### Finding the strain along [001] under uniaxial stress that gives NbC (rock salt) the volume per atom we want

At which strain along [001] under uniaxial stress does NbC (rock salt) reach a volume per atom of 11.31 Å³, within 0.01 Å³? I worked this out with r2SCAN calculations in the unnamed code. Keep in mind that the calculations can only be done at -0.75, 0, +0.75 and +1.5 %.

The first run, at 0 %, gave 11.25 Å³.

With the current value too low, and given that stretching a crystal usually gives it more volume, the sensible next step was +0.75 %. It produced 11.31 Å³.

This lands close enough to the target of 11.31 Å³, and the search ended after two runs.